Sought: the pressure at which ScSi (Cmcm) has a shortest interatomic distance of 2.415 Å, within 0.002 Å. Calculations with PBEsol in the unnamed plane-wave code. Runs are possible only at -2, -1, 0, 0.3, 0.7, 1.5, 3, 5, 7.5 and 10 GPa.

Run 1 at 0 GPa: 2.423 Å. 0.3 GPa comes next, because the value is too high and pressure usually brings the atoms closer together. It yields 2.422 Å. A straight line through the last two runs reaches the target at about 2.40 GPa. The nearest available setting, 3 GPa, gives 2.405 Å. By a straight line through the last two runs, the target lies at about 1.41 GPa. Run at 1.5 GPa, the nearest available: 2.415 Å. The search is complete after four runs, as this result lies within tolerance.